Calculations with PBE in VASP are run on one candidate at a time to find which of 9 crystals of two elements has a volume per atom of 24.2 Å³, within 0.7 Å³. The mean atomic mass of each candidate is already known and is listed below.

| candidate | structure | mean atomic mass (u) |
|---|---|---|
| NbB2 | P6/mmm | 38.2 |
| GaW | P6_3/mmc | 126.8 |
| B12Bi | Fm-3m | 26.1 |
| MoBi2 | fluorite | 171.3 |
| Hf4Te | P4/nmm | 168.3 |
| WSi2 | I4/mmm | 80.0 |
| WBi | P2_13 | 196.4 |
| La6N | P1 | 121.1 |
| SbH2 | fluorite | 41.3 |

In crystals of two elements, as earlier results show, a larger volume per atom mostly accompanies a higher mean atomic mass. The search uses this as a guide.

Starting with B12Bi, the calculated volume per atom is 8.5 Å³. That is too low. The next candidate has a higher mean atomic mass: Hf4Te (168.3 u), which gives 24.2 Å³. Close enough to 24.2 Å³, so this crystal is the one looked for.